## Matching a wanted maximum zone-centre phonon frequency without LO shift within crystals of two elements

The goal is a maximum zone-centre phonon frequency without LO shift of 269 cm⁻¹, with a tolerance of 20 cm⁻¹. We go through 8 crystals of two elements one at a time and calculate the maximum zone-centre phonon frequency without LO shift with PBE in VASP 6.6.1. For each candidate, earlier calculations supply the volume per atom, shown in the table that follows.

| candidate | structure | volume per atom (Å³) |
|---|---|---|
| NaCl | P6_3/mmc | 27.8 |
| Ni3Ag | Fm-3m | 12.6 |
| NaAg2 | cubic Laves | 21.5 |
| LaAg | CsCl type | 28.1 |
| RhTe2 | CdI2 type | 24.8 |
| NiAs2 | Pa-3 | 16.2 |
| In2O3 | R-3c | 13.3 |
| HfO2 | P2_1/c | 11.7 |

Among crystals of two elements, a larger volume per atom mostly goes with a lower maximum zone-centre phonon frequency without LO shift, according to earlier results. The search uses this to choose among the candidates.

1. The search begins with RhTe2. Its maximum zone-centre phonon frequency without LO shift comes out at 182 cm⁻¹.
2. Too low, so we turn to NaAg2, whose volume per atom of 21.5 Å³ is smaller. It gives 200 cm⁻¹.
3. The result lies below the target. We move to a smaller volume per atom and take NiAs2 (16.2 Å³), which yields 261 cm⁻¹.

With this result, the crystal matches the target, and the search finishes.